Calculations with rev-vdW-DF2, performed with VASP 6.6.1, are used to establish at which strain along [010] under uniaxial stress the volume per atom of CdSnO2 (Pmn2_1) comes to 15.91 Å³ within 0.02 Å³. The settings open to calculation are restricted to -0.75, 0, +0.75 and +1.5 %.

The starting point is 0 %, for which 15.77 Å³ is found. The value obtained so far is too low. Since stretching a crystal usually gives it more volume, the next run is made at +1.5 %, which gives 15.95 Å³.

Since the target falls between the values obtained at 0 % and +1.5 %, a run at +0.75 %, which lies between these settings, follows. The result is 15.86 Å³. Between +0.75 % and +1.5 %, which are adjacent among the available settings, the result passes through the target of 15.91 Å³. Neither setting, however, gives a value within the tolerance. The nearest value, 15.95 Å³, is found at +1.5 %, and a straight line between the two results meets the target at about +1.17 %.